I searched for the pressure that gives AlRu (CsCl type) a density of 8.19 g/cm³, accepting a deviation of 0.02 g/cm³. All runs used PET-MAD-S 1.6 with UPET. No settings other than 0, 3, 6 and 12 GPa can be used for the runs.

At 0 GPa, the calculation gives 8.03 g/cm³. Because pressure raises the density, and the current value is too low, the appropriate next step is 6 GPa. The run there gives 8.26 g/cm³. Linearly, the target would be reached at about 4.2 GPa. The nearest setting available is 3 GPa, and it yields 8.15 g/cm³. This concludes the search without success. The results for 3 GPa and 6 GPa lie on either side of the target of 8.19 g/cm³, and no setting exists between them, but both miss the tolerance. Closest is 3 GPa, which gives 8.15 g/cm³. Linear interpolation puts the target at approximately 4.1 GPa.

For completeness, the runs are listed here in the order in which they were done.

| pressure (GPa) | density (g/cm³) |
|---|---|
| 0 | 8.03 |
| 6 | 8.26 |
| 3 | 8.15 |